**Tuning the density of I (I4/mmm) by pressure**

We looked for the pressure at which I (I4/mmm) has a density of 5.503 g/cm³, to within 0.060 g/cm³, using r2SCAN+D3(BJ) in VASP. Only the settings 0, 2, 4 and 6 GPa were available for the runs.

A first run was made at 6 GPa and gave 6.678 g/cm³. Because pressure raises the density and the last result was too high, the next setting followed directly: 2 GPa. Its run gave 6.016 g/cm³.

A straight line through the last two runs reached the target at about -1.1 GPa. The nearest available setting was 0 GPa, which gave 5.478 g/cm³. That result met the target of 5.503 g/cm³, and no further runs were made.